# Finding the crystal among crystals of four elements with the wanted minimum direct gap

The task is to pick out, from 11 crystals of four elements, one with a minimum direct gap of 1.217 eV within 0.100 eV. The candidates are calculated singly with revPBE in GPAW. The crystal structures were relaxed beforehand with LDA. Here is the mean atomic mass of each candidate, which we already know:

| candidate | structure | mean atomic mass (u) |
|---|---|---|
| K5AuAsP | P6_3mc | 62 |
| Mg3Cd4HgTe8 | Pm | 109 |
| Bi5SbTe5Se4 | Cm | 141 |
| TiSiN2O | Cc | 24 |
| SrCaSn2O6 | Imm2 | 46 |
| ZnCd2SeS2 | Cm | 72 |
| Mg3Cd4HgSe8 | Pm | 85 |
| Mg3Cd4HgS8 | Pm | 61 |
| SiGeN2O | Cc | 29 |
| SrCaHf2O6 | Imm2 | 58 |
| HfSiN2O | Cc | 50 |

For crystals of four elements, past results suggest that a smaller minimum direct gap usually comes with a higher mean atomic mass. We pick candidates with that in mind.

1. Our first calculation, for Bi5SbTe5Se4, gives 0.207 eV.
2. The value is too low, so we went for Mg3Cd4HgTe8, which has a lower mean atomic mass of 109 u. It gives 1.127 eV.

With that, we have found the crystal we wanted, and no further candidates need checking.